Here we ask which of 12 films with (010) faces comes within 0.080 μB of a net spin moment per atom of 0.493 μB. Calculations with PBE in SIESTA are run for one candidate after another. The structures used here come from an earlier relaxation with PBEsol.

For each candidate, the density of states near the Fermi level is already known from earlier calculations. The values are collected in the following table.

\begin{tabular}{lrrr}
\hline
candidate & crystal structure & film & DOS within 0.2 eV of the Fermi level (states/eV per atom) \\
\hline
FeCo(010) & – & 8 Å, Fe at the surface & 0.868 \\
Co2Pd4Si3(010) & Amm2 & 10.3 Å & 0.636 \\
ScMnNi2P2(010) & Pmc2\_1 & 13.7 Å & 0.658 \\
FeNi3B4(010) & Amm2 & 5.7 Å & 0.491 \\
FeCoB(010) & Ima2 & 10.0 Å & 0.804 \\
TiNbO4(010) & Pnc2 & 7.0 Å & 0.420 \\
NaMnH4(010) & Cmmm & 10.2 Å & 0.210 \\
FeNiB2(010) & – & 7 Å, Fe at the surface & 0.546 \\
FeTe2(010) & Pnnm & 15.4 Å & 0.604 \\
TiVO4(010) & Pc & 13.7 Å & 0.291 \\
Fe5Ni(010) & Cmmm & 3.9 Å & 1.099 \\
MnMo(010) & Cmmm & 8.5 Å & 1.078 \\
\hline
\end{tabular}

Among films with (010) faces, a higher density of states near the Fermi level usually goes with a larger net spin moment per atom, according to earlier results. This helps us decide which candidate to try next. The first candidate is Co2Pd4Si3(010), and its net spin moment per atom comes out at 0.154 μB. The value lies below the target, so we turn to FeCoB(010), whose density of states near the Fermi level of 0.804 states/eV per atom is higher. It comes out at 1.079 μB. Drawing a straight line through the last two results, we expect the target near a density of states near the Fermi level of 0.698 states/eV per atom. The closest remaining candidate is ScMnNi2P2(010), at 0.658 states/eV per atom, which gives 0.512 μB. With that, this crystal meets the target of 0.493 μB, and no further candidates need checking.